This memo records a search among 8 crystals of space group P1 for a band gap of 4.154 eV within 0.100 eV, calculating one candidate at a time with r2SCAN in GPAW 26.7.0. The geometries used here come from an earlier relaxation with PBE. Each candidate's mean atomic mass is available in advance, as listed:

```
candidate     mean atomic mass (u)
Na7LiB4O10                    16.9
Zr3HfO8                       48.3
TiSi2GeN4O2                   26.5
Al5GaWO12                     30.6
In2Cu2Te2SeS                  90.4
LiAuS2                        67.0
Ga4In4As3P5                   69.9
ZrSi2GeN4O2                   30.8
```

The choice of candidate follows a trend seen in earlier results for crystals of space group P1. There, a higher mean atomic mass mostly comes with a smaller band gap.

LiAuS2 is calculated first. Its band gap is 0.474 eV. The last value is too low. Moving to a lower mean atomic mass, the next candidate is Na7LiB4O10, with 16.9 u. It gives 4.246 eV. This crystal is the one sought. The search is complete.